Goal: one of 9 films with (110) faces with an ionisation energy of 6.098 eV, within 0.030 eV. Candidates are calculated singly with PBE0@PBE in GPAW 26.7.0. The crystal structures used here had been relaxed beforehand with PBE.

For each candidate, the band gap from earlier calculations is:

```
candidate     crystal structure                    film  band gap (eV)
SnS2(110)                 I-42d                   8.7 Å           3.35
ZnO(110)            zinc blende                   8.2 Å           3.56
KCl(110)                      –  11 Å, K at the surface           6.30
AgGaS2(110)               I-42d                   4.1 Å           4.28
ZrSiO4(110)            I4_1/amd                   7.1 Å           6.88
GaP(110)            zinc blende                  11.7 Å           2.52
LiPS3(110)                 C2/m                  11.3 Å           3.98
LaNO4(110)             I4_1/amd                  10.0 Å           6.06
Y2Si2O7(110)               C2/m                  10.8 Å           6.63
```

For films with (110) faces, earlier results link a larger band gap to a higher ionisation energy in most cases. I pick candidates with this in mind.

I start with LaNO4(110), which gives 7.860 eV. Above the target. A crystal with a smaller band gap comes next, GaP(110) with 2.52 eV, giving 6.105 eV. That matches the target of 6.098 eV within the tolerance, and I stop after two runs.